## Which of the crystals that contain zinc has the band gap we want

The task is to find, among 14 crystals that contain zinc, one with a band gap of 1.9 eV, give or take 0.1 eV. Candidates are calculated one by one with PBEsol in GPAW 26.7.0.

Here are the candidates alongside their mean nearest-neighbour distance, as found in earlier calculations.

| candidate | structure | mean nearest-neighbour distance (Å) |
|---|---|---|
| Zn4AlGa7 | Amm2 | 2.5838 |
| MgZnSeS | R3m | 2.3828 |
| ZnSiO3 | Ibam | 1.6967 |
| Ti4ZnAs4Se | I4/mmm | 2.4997 |
| Mg5Zn | P-62m | 3.0146 |
| ZnIn4CdO8 | F-43m | 2.1226 |
| ZnIn2Pd | Pmm2 | 2.7549 |
| MgZnO2 | Pmm2 | 1.9711 |
| Zn3Be2HgS6 | P3m1 | 2.2355 |
| Zn2Sn2SbAsP2 | P1 | 2.4437 |
| Mg3Zn3Se5S | P3m1 | 2.4571 |
| Zn4SiGeO8 | P3m1 | 1.8218 |
| ZnCd2Te2S | I-4m2 | 2.5893 |
| Mn3Zn | I4/mmm | 2.5402 |

For crystals that contain zinc, past results indicate that the mean nearest-neighbour distance and the band gap tend to move in opposite directions. A larger mean nearest-neighbour distance therefore points to a smaller band gap, which informs the next choice. Beginning with Mg5Zn, we obtain a band gap of 0.0 eV. To bring the value up, the next choice has a smaller mean nearest-neighbour distance: MgZnSeS, at 2.3828 Å, giving 1.9 eV. With that result, the search has found its crystal, after two runs.